For SiO2 (rutile), the task is to tune the thickness of a film with (101) faces until the ionisation energy is 7.617 eV, within 0.030 eV. Each setting is calculated with PBEsol in VASP. We can run the calculation at 4.5, 6.8, 9 and 11.3 Å, but not at settings between these values.

The search begins at 11.3 Å, with a result of 7.029 eV. The first run already used the setting at the end of the range, and its value came out too low. Only settings on one side remain, so the next run used 9 Å, which gave 7.052 eV.

The direction was right, but the step was too short. At 4.5 Å, further along, the result is 7.628 eV. That result falls inside the tolerance, and the search ends after three runs.